At which biaxial strain in the (001) plane does the density of TaNbAl2N4O2 (P1) come to 4.215 g/cm³, within 0.008 g/cm³? We settle this by calculations with PBE in VASP 6.6.1. Calculations are available only at the following settings: -2, -1, 0, +1 and +2 %.

A first calculation at 0 % yields 4.170 g/cm³.

The value so far is too low. Since stretching a crystal usually lowers its density, the next setting to try is -2 %, which gives 4.259 g/cm³.

From a linear estimate based on the last two runs, the target should be reached near -1.0 %. The closest setting we can use is -1 %, and it yields 4.213 g/cm³.

With that, the target is met within the tolerance, and the search ends.